Calculations with PET-OMAD-S in UPET 0.3.1 are used to determine the strain along [111] under uniaxial stress at which the volume per atom of Sc4Co7Ge6 (Im-3m) comes to 13.588 Å³, within a tolerance of 0.010 Å³. In answering it, we can draw only on calculations at -0.8, 0, +0.8 and +1.6 %, the settings at which runs are possible.

A first calculation at +1.6 % returns 13.741 Å³.
The result up to this point is too high. It is known that stretching a crystal usually gives it more volume, so the setting has to be shifted accordingly, and with +0.8 % the calculation gives 13.677 Å³.
The linear estimate based on the two most recent runs is about −0.31 %. Since 0 % is the nearest setting available, we calculate there and find 13.615 Å³.
The direction was correct but the step not large enough, so we continue to −0.8 %, which gives 13.554 Å³.
Although the target of 13.588 Å³ lies between the results for −0.8 % and 0 %, which are neighbours among the available settings, neither result is within the tolerance, so no setting meets the requirement. The nearest is 0 %, giving 13.615 Å³. Interpolating linearly between the two suggests that the target would be reached at roughly −0.35 %.